We search 10 crystals that contain hafnium for one with a density of 9.45 g/cm³ (to within 0.20 g/cm³), calculating candidates one by one with TM in VASP. The candidates and their known mean atomic mass are as follows.

```
candidate   structure  mean atomic mass (u)
ZrHfTiN3         Imm2                 59.93
HfInN2         P4/mmm                 80.33
Hf5Se4           I4/m                134.26
HfO2         P4_2/nmc                 70.16
HfPd3      Cu3Au type                124.44
Ba2ScHfO6       Fm-3m                 59.41
HfTaSi         P4/nmm                129.17
ZrHf3CN3         Amm2                 85.09
ZrHf3O8          Amm2                 62.89
Hf2N2O         I4/mmm                 80.20
```

Among crystals that contain hafnium, a higher mean atomic mass has mostly gone with a higher density in earlier results. We use this to pick candidates.

1. The first candidate is HfO2, with a density of 10.62 g/cm³.
2. To bring the value down, the search moves to a lower mean atomic mass and takes Ba2ScHfO6 (59.41 u), which gives 6.76 g/cm³.
3. Fitting a straight line to the last two results gives a mean atomic mass near 66.90 u. Running ZrHf3O8, at 62.89 u, yields 9.45 g/cm³.

That matches the target of 9.45 g/cm³, so this is the crystal sought.